For Si4GeC3 (Cm), we want a mean nearest-neighbour distance of 1.972 Å (within 0.001 Å) and ask which strain along [010] under uniaxial stress gives it. Calculations with MACE-MPA-0 in MACE were used to find out. The calculations could be done at -1.5, -0.75, 0, +0.75 and +1.5 % only.

The run at −1.5 % comes out at 1.958 Å.

Our current value is too low. From physics we expect that stretching a crystal usually moves its atoms apart. Following that, we chose 0 %, and it gave 1.965 Å.

Drawing a straight line through the last two results puts the target near +1.50 %, so we ran the closest available setting, +1.5 %, and got 1.972 Å.

That is within the tolerance, so the search stops here.